Which biaxial strain in the (010) plane gives Zn3CdTe2S2 (Cmm2) the density I wanted

To find the biaxial strain in the (010) plane that brings the density of Zn3CdTe2S2 (Cmm2) to 5.21 g/cm³ (within 0.01 g/cm³), I ran a series of PET-MAD-S 1.6 calculations in UPET 0.3.1. The only settings I can do runs at are -2, -1, 0, +1 and +2 %.

At −2 % the first calculation gives 5.27 g/cm³.

So far the value is too high. We know that stretching a crystal usually lowers its density, so the next setting I tried was 0 %. It gave 5.15 g/cm³.

The straight line through the last two results hits the target around −1.0 %. The closest setting is −1 %, and that gives 5.21 g/cm³.

That falls inside the tolerance, and the search took three runs in total.